Tuning the uniaxial stress of MgZnO2 (Cm) by strain along [100] under uniaxial stress

This section determines the strain along [100] under uniaxial stress at which the uniaxial stress of MgZnO2 (Cm) reaches 2.27 GPa, within 0.20 GPa. The answer is obtained from PBE calculations in GPAW 26.7.0. The available runs are restricted to the settings -2, -1, +1 and +2 %.

The initial run is made at +1 % and gives 1.18 GPa. The last value was too low. Because more stretching needs more tensile stress, the search continued at +2 %, where the value is 2.35 GPa. This meets the target within the tolerance, and the search is concluded.